**Screening of crystals of space group Pm-3m for a target shear modulus**

It is to be found which of 9 crystals of space group Pm-3m reaches a shear modulus of 92 GPa to within 3 GPa. For this, MACE-MPA-0 calculations in MACE 0.3.16 are run on one candidate at a time. Earlier calculations provide the mean nearest-neighbour distance of every candidate, as shown below.

| candidate | mean nearest-neighbour distance (Å) |
|---|---|
| SnPb3O | 2.746 |
| ScSi4Sn3 | 2.798 |
| Mn3InC | 2.159 |
| Li4IBr3 | 2.838 |
| Mn3GaC | 2.093 |
| Mn3AlC | 2.077 |
| Ti3VCo8Sn4 | 2.612 |
| ScSn3N4 | 2.409 |
| SbO | 2.338 |

The selection is guided by a trend seen in earlier results for crystals of space group Pm-3m: where the mean nearest-neighbour distance is larger, the shear modulus is mostly lower. A first calculation was made for Mn3InC, giving 81 GPa. To bring the result up, a candidate with a smaller mean nearest-neighbour distance is needed. The next calculation is for Mn3AlC, with a mean nearest-neighbour distance of 2.077 Å, and gives 98 GPa. Drawing a straight line through the last two results gives a mean nearest-neighbour distance of about 2.106 Å for the target. Among those left, Mn3GaC (2.093 Å) is nearest, and it yielded 91 GPa. With this result, the crystal sought is identified, and the search is stopped.